# Finding among crystals of space group P4/mmm a crystal with a given Debye temperature

The aim is to find, among 11 crystals of space group P4/mmm, a crystal with a Debye temperature of 477.19 K, accepted within 10.00 K. Each candidate is calculated separately with SevenNet-l3i5, using SevenNet 0.13.0. Earlier calculations provide the mean nearest-neighbour distance for every candidate, as shown in the following table.

| candidate | mean nearest-neighbour distance (Å) |
|---|---|
| ZnAlW2 | 2.7379 |
| ZrHfPb2O6 | 2.2553 |
| KLaHf2O6 | 2.2205 |
| NbCo2Ru | 2.6520 |
| YCd4PO4 | 2.3480 |
| ScAlAs2 | 2.7013 |
| TaVC2 | 2.1777 |
| Ta2MnFe | 2.6221 |
| Mn2Ni5Pt | 2.5269 |
| MnCdTe2 | 2.9948 |
| CsLiTa2O6 | 2.1874 |

For crystals of space group P4/mmm, earlier results indicate that the Debye temperature is mostly lower where the mean nearest-neighbour distance is larger. The search uses this to decide which candidate to try.

The first crystal to be calculated is MnCdTe2, and the result is 204.99 K. To bring the value up, the next candidate should have a smaller mean nearest-neighbour distance. The choice is YCd4PO4, at 2.3480 Å, which gives 286.13 K. The result is below the target. The search therefore moves to a crystal with a smaller mean nearest-neighbour distance, TaVC2 (2.1777 Å), which gives 587.43 K. From the last two points, a straight line predicts a mean nearest-neighbour distance of roughly 2.2400 Å. The nearest remaining crystal is ZrHfPb2O6, with 2.2553 Å. It yields 401.98 K. By a straight line through the two latest results, the target lies near a mean nearest-neighbour distance of 2.2238 Å. So next is KLaHf2O6, at 2.2205 Å: 472.49 K. This crystal is the one that was looked for, so the search ends here.